The share of Ni replaced by Pt is sought at which the entropy at 298 K of NiSi2 (fluorite) comes to 21.43 J/(K·mol of atoms) (tolerance 0.30 J/(K·mol of atoms)). Method: PBEsol in VASP. Runs are possible only at 0, 25, 75 and 100 %.

Start at 100 %, which gives 26.86 J/(K·mol of atoms). Since the first run, at an end setting, already gave a value that is too high, only one side is left. Next: 25 %, giving 23.39 J/(K·mol of atoms). The trend is right but too small, so 0 % follows and gives 21.63 J/(K·mol of atoms). This is within the tolerance of the target, so the search ends.

Each run described so far appears below, first to last.

```
share replaced (%),entropy at 298 K (J/(K·mol of atoms))
100,26.86
25,23.39
0,21.63
```